**Which biaxial strain in the (001) plane gives Y2SiGeO7 (Pm) the required strain normal to the plane**

MACE-MPA-0 calculations in MACE locate the biaxial strain in the (001) plane that gives Y2SiGeO7 (Pm) a strain normal to the plane of −1.4 %, within 0.1 %. The setup permits calculations at -2, -1, +1 and +2 % and at no other settings.

A first calculation at +1 % returns −0.7 %. The current result is too high, and a crystal that is stretched in a plane usually gets thinner across it. The search therefore tries +2 % next and obtains −1.4 %. This lies within the tolerance around the target of −1.4 %, so the search stops after two runs.